### The volume per atom of Y2ScAlO6 (P-6m2) as a function of pressure: locating a target value

Using PBEsol in GPAW, we search for the pressure at which the volume per atom of Y2ScAlO6 (P-6m2) equals 12.153 Å³, give or take 0.040 Å³. Since calculations could be done at 0, 1.5, 3 and 6 GPa only, the question must be answered among these values.

A first calculation at 0 GPa yields 12.485 Å³.

3 GPa is the next choice: the value is too high, and pressure lowers the volume per atom. It yields 12.277 Å³.

The linear estimate from the last two runs is about 4.8 GPa. The nearest setting we can use is 6 GPa, giving 12.085 Å³.

Neither 3 GPa nor 6 GPa gives a result within the tolerance, although 12.153 Å³ lies between their results and the two are adjacent settings. The best we can report is 6 GPa, with 12.085 Å³. A linear estimate places the target near 4.9 GPa.